For ZrWC2 (P-6m2), the biaxial strain in the (0001) plane is sought at which the density equals 10.728 g/cm³, within 0.030 g/cm³. Calculations with PET-OMat-S, carried out in UPET 0.3.1, provide the answer. Only the settings -2, -1, 0, +1 and +2 % are accessible to calculation.

A first calculation at 0 % yields 10.476 g/cm³. The next run uses -2 % and gives 10.798 g/cm³. This setting was chosen because the value so far was too low, and stretching a crystal usually lowers its density. The target is bracketed by the runs at -2 % and 0 %. A run at the intermediate setting -1 % yields 10.635 g/cm³. The search ends without a setting that satisfies the tolerance. The closest result, 10.798 g/cm³, belongs to -2 %. The target of 10.728 g/cm³ lies between the results for -2 % and -1 %, and a straight line between them meets it at about -1.6 %.